We have 11 crystals that contain aluminium to choose from. We want one with a band gap of 1.006 eV, give or take 0.080 eV. Each candidate is calculated in turn with MS2 in GPAW.

Earlier calculations give the mean nearest-neighbour distance of each candidate. Here they are.

```
candidate	structure	mean nearest-neighbour distance (Å)
V2AlRe	Heusler	2.62
AlPd	CsCl type	2.64
GaAlN2	P4/mmm	2.08
GaAlN2	P-4m2	1.91
Ga3AlN4	Pm-3m	2.10
ScAl2GaN4	P4mm	2.01
AlCoAg	I4mm	2.50
GaAlP2	I-42d	2.37
LaAlAsP	P3m1	2.55
AlNi	CsCl type	2.48
AlInP2	P-4m2	2.42
```

Earlier results for crystals that contain aluminium show that those with a larger mean nearest-neighbour distance mostly have a smaller band gap. We use this to guide the choice.

Our first calculation is for AlNi. It gives 0.000 eV.

We are below the target. So we look for a smaller mean nearest-neighbour distance. Ga3AlN4, at 2.10 Å, gives 1.048 eV.

So the search ends here, after two runs. This is the crystal we wanted.